Strain along [0001] under uniaxial stress required for a target Fermi velocity in NbN (NiAs type)

The question was at which strain along [0001] under uniaxial stress the Fermi velocity of NbN (NiAs type) reached 4.59 ×10⁵ m/s, within 0.03 ×10⁵ m/s. It was answered with PBEsol calculations in Quantum ESPRESSO 7.5. Runs were available for 0, +1, +2 and +3 %, and only for these.

A first run was made at 0 %. It gave 4.79 ×10⁵ m/s. The first run used a setting at one end of the range and gave a value that was too high. The search therefore moved to the only side left and tried +1 %, which gave 4.59 ×10⁵ m/s. The result lay within the tolerance of the target, so no further runs were made.